## Finding the thickness of a film with (110) faces that gives In2PN (Pmc2_1) a chosen ionisation energy

The aim is to find the thickness of a film with (110) faces at which In2PN (Pmc2_1) has an ionisation energy of 5.429 eV, within 0.006 eV. The runs were made with r2SCAN+D4 in the unnamed code. Structural relaxation had been done earlier, with PBEsol. Only the settings 6.6, 10, 13.3 and 16.6 Å are available for runs.

The first run, at 16.6 Å, gives 5.375 eV.

The first run used a setting at one end of the available range, and its result was too low. Only settings on one side of it remain, so the next run uses 10 Å, which gives 5.427 eV. The target, 5.429 eV, is reached within the tolerance, so the search ends.